Exercise: a search through crystals that contain tungsten for a chosen elastic constant C33

The task is to find, among 12 crystals that contain tungsten, a crystal whose elastic constant C33 is 279 GPa within 20 GPa. We use SevenNet-l3i5 in SevenNet 0.13.0 and calculate one candidate after the other. The table below lists the volume per atom for each candidate, taken from earlier calculations.

| candidate | volume per atom (Å³) |
|---|---|
| TaW2N3 (P-6m2) | 10.372 |
| Al6CuW (P4/mmm) | 14.740 |
| TaWC (P3m1) | 13.540 |
| VWN (R3m) | 11.449 |
| ZrWC (P3m1) | 14.590 |
| TaAl5CuW (P4/mmm) | 15.046 |
| TiAl3Ni3W (R3m) | 13.443 |
| VWGe (I4mm) | 14.636 |
| WMoC (R3m) | 12.770 |
| SrMnWO6 (P312) | 13.891 |
| GaWN2 (P6_3/mmc) | 10.658 |
| WSiGe (I4mm) | 14.497 |

Earlier results tell us something useful here: among crystals that contain tungsten, the elastic constant C33 is mostly lower when the volume per atom is larger. The choice of candidates follows this trend.

Our first run is for SrMnWO6, which gives 103 GPa. We need a higher result, which points to a smaller volume per atom. WMoC, with 12.770 Å³, gives 381 GPa. Fitting a straight line through the last two results, the target lies near a volume per atom of 13.181 Å³. So we try TiAl3Ni3W, with a volume per atom of 13.443 Å³, and obtain 276 GPa. The result is within the tolerance, and this crystal is the one the search was after.